This entry seeks the pressure at which ScAlO3 (R-3c) has a mean nearest-neighbour distance of 1.934 Å. A deviation of 0.003 Å is accepted. The runs use rigid-ion Morse in LAMMPS. Each run must use one of the settings 0, 5, 10, 15 and 20 GPa.

Run one is at 10 GPa. It gives 1.909 Å.

The result up to now is too low. The relevant fact is that pressure usually brings the atoms closer together. This points toward 0 GPa. At 0 GPa the value is 1.936 Å. This is close enough to the target. No further runs are needed.